This search goes through 12 crystals that contain fluorine to find one with a formation energy of -3.1226 eV/atom, within 0.1000 eV/atom. The formation energy is calculated for one candidate at a time, using rVV10 in the unnamed plane-wave code.

Here is the volume per atom of each candidate, taken from earlier calculations.

```
candidate,structure,volume per atom (Å³)
PTeH2C8F3,P-1,13.364
GeSnF4,P2_1,16.460
LiF2,Cmce,9.694
ScZr2NbF6,Amm2,15.682
GePbF4,P2_1,15.674
HgH4C3NF2,P-1,10.079
Ca2GeSnF8,P4mm,14.435
ZnH10C10N2F4,P2_1/c,9.585
BiTeF,P6_3mc,27.827
PH2C8SF3,P-1,12.310
PaRbF6,Cmme,19.129
Ba2GeSnF8,P4mm,16.748
```

In earlier results for crystals that contain fluorine, the crystals with a lower formation energy were mostly the ones with a larger volume per atom, so we use the volume per atom to guide the search.

1. The first candidate is GePbF4, and its formation energy comes out as -2.3692 eV/atom.
2. That is too high, so we pick a crystal with a larger volume per atom next: PaRbF6, whose volume per atom is 19.129 Å³. It gives -3.6488 eV/atom.
3. A straight line through the last two results puts the target at a volume per atom of about 17.708 Å³. Of the candidates left, Ba2GeSnF8 comes nearest (16.748 Å³), and it gives -3.2196 eV/atom.

The result falls inside the tolerance, so this crystal is the one we were after.